### Selecting a crystal by formation energy among crystals that contain niobium

Target: a formation energy of -0.922 eV/atom within 0.030 eV/atom. Candidates: 15 crystals that contain niobium. Calculations: PET-OMAD-S, UPET, one at a time.

Values of volume per atom from earlier calculations are as follows.

```
candidate,volume per atom (Å³)
NbAl2Ru3 (P-3m1),13.94
Nb2Cd3Sb4 (P-43m),28.28
YNb5VSn6 (Cmm2),20.35
NbW2Mo2Si10 (Fmmm),13.53
TaNbMo2 (P2/m),16.34
HfNbAlC (P-3m1),15.29
Nb5Pt3Si8 (Pm),14.97
TaNbWP3 (Cm),15.02
Ta3Nb3P2N4 (P1),12.44
TaNb4N5 (P-6m2),10.66
TaNbSbPS2 (Pm),18.65
Ta2NbV2C5 (Imm2),10.15
TaNbAl6 (Cmmm),15.61
Ti2NbAl10W3 (P4mm),15.24
NbW2CN2 (C2),10.34
```

Among crystals that contain niobium, a larger volume per atom has mostly gone with a higher formation energy in earlier results. The choice of candidate follows this trend.

First, TaNbWP3. Result: -0.877 eV/atom. The result exceeds the target. Next: Nb5Pt3Si8, whose volume per atom is smaller (14.97 Å³). Result: -0.557 eV/atom. Against the rule of thumb, Nb5Pt3Si8 moved the result away from the target. Volume per atom alone does not decide, and the search goes on. Since the last result is too high, the next candidate has a smaller volume per atom: TaNb4N5, at 10.66 Å³, giving -1.353 eV/atom. The linear estimate for the volume per atom is about 12.99 Å³, and of the remaining candidates NbW2Mo2Si10 comes nearest, with 13.53 Å³. It gives -0.530 eV/atom. The last two results, joined by a straight line, place the target near a volume per atom of 12.16 Å³. Ta3Nb3P2N4, with 12.44 Å³, comes nearest and gives -0.935 eV/atom. The target is -0.922 eV/atom, and this crystal meets it. Total: five runs.